We look for the pressure that brings the linear thermal expansion coefficient at 300 K of BeSe (zinc blende) to 3.4 ×10⁻⁶/K, allowing a deviation of 0.2 ×10⁻⁶/K. The runs are LDA calculations carried out in VASP. Calculations are available only at 0, 4, 8 and 12 GPa, so the answer has to be chosen from among these settings.

A first calculation at 0 GPa yields 6.5 ×10⁻⁶/K. We started at one end of the available settings, and the value there is too high. Only the settings on the opposite side can help, so the next run uses 4 GPa and yields 5.2 ×10⁻⁶/K.

The linear estimate from the last two runs is about 9.5 GPa, so the next run is at the nearest available setting, 8 GPa. It gives 4.2 ×10⁻⁶/K. A linear estimate based on the last two runs gives about 11.2 GPa. The nearest possible setting, 12 GPa, yields 3.5 ×10⁻⁶/K. This is within the tolerance, so the search ends here after four runs.